The biaxial strain in the (100) plane that gives Ca4HfN4 (P-1) a chosen band gap

The target is a band gap of 1.319 eV for Ca4HfN4 (P-1), with a tolerance of 0.006 eV. The setting varied is the biaxial strain in the (100) plane. Each run uses PBEsol in Quantum ESPRESSO. Runs were possible only at the settings -2, -1, 0, +1 and +2 %.

At +1 %, the calculation yields 1.227 eV.

This is too low. One run does not show which direction to go, so a second run is made at -1 %. It gives 1.290 eV.

A linear estimate from the last two points puts the target near -1.9 %. We run at -2 %, the closest setting available. The result is 1.323 eV.

The result falls within the tolerance. In total, the search took three runs.

The runs described above are summarised here in the order in which they were performed.

```
strain (%)  band gap (eV)
1                   1.227
-1                  1.290
-2                  1.323
```